## Biaxial strain in the (010) plane as a control of the volume per atom in Ti3NbO8 (Pmm2)

We determine the biaxial strain in the (010) plane at which the volume per atom of Ti3NbO8 (Pmm2) reaches 17.91 Å³, within 0.04 Å³, using MACE-MPA-0 calculations in MACE. Calculations are available only at -2.4, -1.2, 0, +1.2 and +2.4 %.

We begin at -2.4 %, which gives 17.70 Å³. The value so far is too low. Since stretching a crystal usually gives it more volume, the next run used -1.2 %, which gave 17.90 Å³. The result meets the target of 17.91 Å³ within the tolerance, ending the search after two runs.